### Searching crystals that contain scandium for a given effective hole mass

Target: an effective hole mass of 7.2 mₑ, within 0.1 mₑ. Candidates: 11 crystals that contain scandium. Each is calculated in turn with RPBE in GPAW. The structures used here are PBEsol relaxations. Below is the band gap for each candidate, as found in earlier calculations.

```
candidate	band gap (eV)
Sc2AlGaO6 (P-6m2)	3.3
Sc2TaNbO8 (Cm)	3.4
ScAlGa2In2N6 (Cm)	1.4
ScNbSi2O8 (I-4m2)	3.0
ScGaAs2 (P3m1)	0.9
ScGaSb2 (P3m1)	0.5
ScGaP2 (P3m1)	1.1
ScAlGa4In2Se12 (P1)	0.7
ScAlBi2O6 (P-6m2)	1.3
ScGaO3 (P6_3/mmc)	3.0
ScAlInN3 (P2_1)	2.5
```

In earlier results for crystals that contain scandium, band gap and effective hole mass mostly rise together. A candidate with a larger band gap is therefore expected to have a larger effective hole mass.

Starting with ScGaAs2 gives 0.2 mₑ. Since the value is too low, Sc2AlGaO6 is tried next for its larger band gap of 3.3 eV. It gives 1.2 mₑ. That is too low, so the next candidate has a larger band gap: Sc2TaNbO8, at 3.4 eV. It gives 7.2 mₑ. The result lies within the tolerance, so this is the crystal being sought.